For MgZnO2 (P4mm) we set out to find the strain along [001] under uniaxial stress at which its minimum direct gap reaches 2.96 eV, within 0.01 eV, by calculation with LDA in GPAW. Before these calculations, the crystal structures had been relaxed with PBEsol. Our runs are restricted to -1.5, -0.75, 0, +0.75 and +1.5 %, which means any answer must come from among these points.

The search opened with a run at 0 %, which gave 2.92 eV.

The result lay too low. To learn which way to move, we ran a second calculation at +1.5 %, giving 2.83 eV.

A linear estimate from the latest two points places the target at roughly -0.67 %, and the run at the nearest setting, -0.75 %, returned 2.96 eV.

Since this is within the tolerance, the search was complete.

The following table gathers the runs covered so far and keeps them in the order in which they were done.

| strain (%) | minimum direct gap (eV) |
|---|---|
| 0 | 2.92 |
| 1.5 | 2.83 |
| -0.75 | 2.96 |